Target for Al2SeS (P-6m2): a volume per atom of 23.50 Å³, within 0.03 Å³. I vary the biaxial strain in the (0001) plane and calculate each setting with MACE-MPA-0+D3(BJ) in MACE 0.3.16. The settings available to me are 0, +0.75, +1.5 and +2.25 %, and no others.

The first setting I try is 0 %. Result: 22.83 Å³. Stretching a crystal usually gives it more volume. With the current value too low, that points me to +0.75 %, and the run there gives 23.05 Å³.

From a straight line through the last two runs the target should lie at about +2.28 %. At +2.25 %, the closest I can use, I get 23.48 Å³. Close enough to 23.50 Å³. I stop the search after three runs.

For reference, here are all the runs, in the order I ran them.

| strain (%) | volume per atom (Å³) |
|---|---|
| 0 | 22.83 |
| 0.75 | 23.05 |
| 2.25 | 23.48 |